Among 12 crystals that contain aluminium, I want the one whose maximum zone-centre phonon frequency without LO shift comes to 428.6 cm⁻¹ within 20.0 cm⁻¹. The maximum zone-centre phonon frequency without LO shift is calculated with MACE-MPA-0+D3(BJ) in MACE, candidate by candidate. From earlier calculations I already have the bulk modulus of each candidate:

```json
[
  {"candidate": "AlInO3 (C2/m)", "bulk modulus (GPa)": 148.66},
  {"candidate": "ScAlO3 (P6_3/mmc)", "bulk modulus (GPa)": 199.35},
  {"candidate": "AlInBi2 (F-43m)", "bulk modulus (GPa)": 41.24},
  {"candidate": "Al3AsP2 (Cc)", "bulk modulus (GPa)": 99.28},
  {"candidate": "Y2AlGaIn2N6 (Pm)", "bulk modulus (GPa)": 168.88},
  {"candidate": "AlGaP2S8 (C2)", "bulk modulus (GPa)": 32.77},
  {"candidate": "YAlN2 (P3m1)", "bulk modulus (GPa)": 140.71},
  {"candidate": "Sc2AlGaO6 (R-3)", "bulk modulus (GPa)": 153.54},
  {"candidate": "ZnAl4As4Se (R3m)", "bulk modulus (GPa)": 83.69},
  {"candidate": "Al4GaSb4P (R3m)", "bulk modulus (GPa)": 64.15},
  {"candidate": "NbAlSi2O8 (I-4m2)", "bulk modulus (GPa)": 242.60},
  {"candidate": "AlIn3Bi4 (P3m1)", "bulk modulus (GPa)": 39.11}
]
```

In earlier results for crystals that contain aluminium, bulk moduli and maximum zone-centre phonon frequencies without LO shift mostly rise together, a higher bulk modulus with a higher maximum zone-centre phonon frequency without LO shift. That guides which candidate I try.

I begin with Al4GaSb4P and get 398.3 cm⁻¹. Too low. I switch to a higher bulk modulus, choosing ZnAl4As4Se at 83.69 GPa: 364.4 cm⁻¹. ZnAl4As4Se does not follow the guide: its result is further off. So bulk modulus is not the only thing that matters, and I continue. Since the value is too low, I pick Al3AsP2, whose bulk modulus is higher at 99.28 GPa. Result: 426.2 cm⁻¹. That is the one. I stop here.